I ask at which shear strain between [0001] and [1-100] the mean nearest-neighbour distance of KLaZnH6 (P3m1) reaches 1.954 Å, within 0.001 Å, and answer it with PBEsol calculations in the unnamed plane-wave code. I can only run calculations at the following settings: 0, +1.5, +3 and +4.5 %.

Beginning with 0 %, I get 1.963 Å. The first run used a setting at one end of the available range, and its result was too high. Only the settings on one side of it are left, so I run +1.5 % next. It gives 1.960 Å. From the last two runs, a straight line points to about +4.5 %. At +4.5 %, the nearest available setting, the result is 1.954 Å. With this value inside the tolerance, the search is complete after three runs.